Our question: at what pressure does the minimum direct gap of BN (P6_3/mmc) reach 3.09 eV, within 0.03 eV? We answer it with LDA calculations in SIESTA. Keep in mind that we cannot pick any setting we like. Runs exist for 0, 1.5, 3 and 6 GPa and nothing else.

We begin with a run at 0 GPa. It returns 3.16 eV.

The first run sat at the edge of the available settings. Its result was too high, so every remaining candidate lies on one side. We try 1.5 GPa and get 2.99 eV. No setting reaches the target. The target of 3.09 eV lies between the results for 0 GPa and 1.5 GPa, which are neighbours, but neither is within the tolerance. The closest is 0 GPa, with 3.16 eV. A straight line between the two results reaches the target at about 0.6 GPa.